This part of the data set looks for a crystal among 11 crystals that contain silicon whose maximum zone-centre phonon frequency without LO shift is 414.80 cm⁻¹, to within 5.00 cm⁻¹. Candidates are calculated one after the other with PBE in CP2K. Values of the mean nearest-neighbour distance for all candidates, taken from earlier calculations, appear in the following table.

| candidate | structure | mean nearest-neighbour distance (Å) |
|---|---|---|
| SiGeSn2 | P3m1 | 2.6075 |
| SiGe2Sn | P3m1 | 2.5175 |
| LaSi2 | P6/mmm | 2.6835 |
| Si2GeSn | R3m | 2.4777 |
| TiPdSi2 | Pmn2_1 | 2.5537 |
| Si3Ge | P3m1 | 2.3850 |
| VRuSi2 | P4/mmm | 2.5576 |
| CoRuSi2 | P4/mmm | 2.4580 |
| SrSi2 | P6/mmm | 2.7047 |
| Si2Ge2PbC | P3m1 | 2.2315 |
| HfSiS | P4/nmm | 2.6003 |

Since earlier results for crystals that contain silicon show that those with a larger mean nearest-neighbour distance mostly have a lower maximum zone-centre phonon frequency without LO shift, the mean nearest-neighbour distance served as a guide in choosing the next candidate.

A first calculation, for SiGeSn2, returns 322.71 cm⁻¹.

The value falls short, so Si2GeSn is calculated next, as its mean nearest-neighbour distance of 2.4777 Å is smaller. This gives 422.64 cm⁻¹.

From a straight line through the previous two points, the target should correspond to a mean nearest-neighbour distance of about 2.4879 Å. The candidate nearest to this is SiGe2Sn, with 2.5175 Å, which gives 364.62 cm⁻¹.

For this search, the expected mean nearest-neighbour distance lay between 2.4777 Å and 2.5175 Å, as indicated by the results so far and by the rule used to choose candidates. Since no untried candidate has a mean nearest-neighbour distance in that window, the search was ended there. The closest value came from Si2GeSn, at 422.64 cm⁻¹.